Which of 15 crystals that contain aluminium has a mean nearest-neighbour distance of 2.357 Å, within 0.030 Å? To find out, the mean nearest-neighbour distance was calculated for one candidate after another with LDA in GPAW. The mean atomic mass of each candidate is already known and is listed in the table below.

```
candidate          mean atomic mass (u)
AlRu (R-3m)                        64.0
LiAlSe2 (R-3m)                     48.0
Li2AlPt (F-43m)                    59.0
Al2Si2TeS (P2/m)                   45.0
AlInO3 (R3c)                       38.0
NaAlS2 (I4_1/amd)                  28.5
ScAl3N4 (Pm-3m)                    22.7
Al3NiCu2 (P-3m1)                   44.5
AlB3N4 (P-43m)                     14.4
LiAl2AgS4 (I-4)                    37.1
TaAlO4 (I-4m2)                     45.3
AlCdS2Cl (P2/m)                    47.8
LiAlO2 (R3m)                       16.5
Al4SbAsP2 (P-42m)                  45.8
ZnAlGe (P4mm)                      55.0
```

Earlier results for crystals that contain aluminium show that those with a higher mean atomic mass mostly have a larger mean nearest-neighbour distance, and this was used to guide the choice of candidates.

1. The first candidate is AlCdS2Cl, and its mean nearest-neighbour distance comes out as 2.412 Å.
2. Since the result is too high, I moved to Al2Si2TeS, whose mean atomic mass is lower at 45.0 u, and this gives 2.374 Å.

This lies close enough to the target of 2.357 Å, so the search ended with this crystal after two runs.